# Finding the biaxial strain in the (100) plane that gives MgZnO2 (Pmma) a chosen minimum direct gap

The aim is to find the biaxial strain in the (100) plane for which MgZnO2 (Pmma) has a minimum direct gap of 4.06 eV, with a tolerance of 0.01 eV. Each run is a calculation with HSE06@PBE in GPAW 26.7.0. Before these calculations, all structures had been relaxed with PBE+D3(BJ). Calculations are available only at the following settings: -2, -1, 0, +1 and +2 %.

A first calculation at 0 % yields 4.03 eV. Too low. Since one point says nothing about the direction, we make a second run at -1 %, which gives 4.06 eV. That is close enough to the target of 4.06 eV, and the search ends after two runs.